# Which of the crystals that contain oxygen has the wanted band gap

Which of 8 crystals that contain oxygen has a band gap of 4.51 eV, within 0.10 eV? The band gap is calculated for one candidate at a time with WC in SIESTA 5.4.2. The structures used here are not relaxed with the same method. They were relaxed earlier with LDA. The following table shows each candidate with its known mean atomic mass.

| candidate | mean atomic mass (u) |
|---|---|
| GaPO4 (P3_121) | 27.4 |
| ScInCu2O4 (P-3m1) | 43.9 |
| Hf3SnO8 (P-4m2) | 65.2 |
| Ba2CaZr4PbO12 (I4/mmm) | 53.9 |
| LaAlO3 (R-3) | 42.8 |
| ScAlO3 (R-3) | 24.0 |
| Zr2TiO6 (Immm) | 36.3 |
| Hf3SnO8 (Pmm2) | 65.2 |

Earlier results for crystals that contain oxygen show that those with a higher mean atomic mass mostly have a smaller band gap. This rule guides the choice of the next candidate.

Candidate 1 is ScInCu2O4, with a calculated band gap of 0.84 eV. The result is below the target. The next choice is a crystal with a lower mean atomic mass: ScAlO3, at 24.0 u. It gives 4.52 eV. The result lies within the tolerance around the target, which makes this crystal the answer to the search.